**Selecting among crystals of space group R3m by their longitudinal speeds of sound**

Which of 9 crystals of space group R3m reaches a longitudinal speed of sound of 3.34 km/s within 0.10 km/s? I address this with PET-OMat-S calculations in UPET, one candidate after another. The following table lists the mean atomic mass of all candidates, which is known beforehand.

```
candidate    mean atomic mass (u)
MgZn3Cd3Se7                    79
Mg5Hg3Se4S4                    73
Cd3Hg2Se3S2                   104
Al2AsP                         40
LiIn3Pt2                      124
Cd5Hg3Se4S4                   100
Al5Sb2P3                       47
Ta2AlC                        100
GaAlSb2                        85
```

In earlier results for crystals of space group R3m, candidates with a higher mean atomic mass mostly showed a lower longitudinal speed of sound. I choose the next candidate accordingly. I begin with MgZn3Cd3Se7 and find a longitudinal speed of sound of 3.86 km/s. The value lies above the target, so I select GaAlSb2, with a higher mean atomic mass of 85 u. I find 4.30 km/s. Against expectation, GaAlSb2 moves the result away from the target. The mean atomic mass clearly does not tell the whole story. Since the value is too high, the next candidate should have a higher mean atomic mass. I take Cd3Hg2Se3S2 (104 u), which yields 3.32 km/s. The value agrees with 3.34 km/s within the tolerance, so this crystal is the answer to the search.